Which biaxial strain in the (100) plane gives Ta2NbPN2 (Pm) the wanted volume per atom

This section looks for the biaxial strain in the (100) plane at which the volume per atom of Ta2NbPN2 (Pm) is 13.09 Å³, within 0.02 Å³. All runs use r2SCAN in VASP. Calculations can be carried out only at the following settings: -3, -2, -1 and 0 %.

At 0 %, the first run gives 13.37 Å³. Because stretching a crystal usually gives it more volume, a value that is too high indicates which side to search next. The choice is -2 %, giving 13.08 Å³. Here the result falls within the tolerance, which concludes the search.